Here the task is to pick, out of 12 crystals that contain oxygen, one whose minimum direct gap is 5.6 eV, within 0.3 eV. Each candidate is run separately with G0W0@PBE in VASP. The crystal structures had been relaxed with PBEsol before these calculations. Below is the mean atomic mass of each candidate, which is known in advance.

```
candidate,mean atomic mass (u)
Li2InRhO4 (P-3m1),37
BeSeO4 (I-4),25
ScNbO4 (P-4m2),34
CaSO4 (I4_1/a),23
Li5SbO5 (C2/m),21
Li2O (Pn-3m),10
SrSiGePbO6 (Pmmm),49
TiGeO3 (cubic perovskite),34
Pb2CO6 (C2),58
ScBiO3 (P3m1),60
Si3GeO8 (C2),24
BaSrO2 (P-6m2),64
```

Going by earlier results for crystals that contain oxygen, those with a higher mean atomic mass mostly have a smaller minimum direct gap. This guides which one to try.

1. Starting with SrSiGePbO6, the result is 2.7 eV.
2. That is too low, so a crystal with a lower mean atomic mass comes next: ScNbO4, whose mean atomic mass is 34 u. It gives 3.3 eV.
3. The value falls short, so the choice falls on Li5SbO5, which has a lower mean atomic mass of 21 u. It gives 5.7 eV.

With that, the search is over, since this crystal meets the target within tolerance.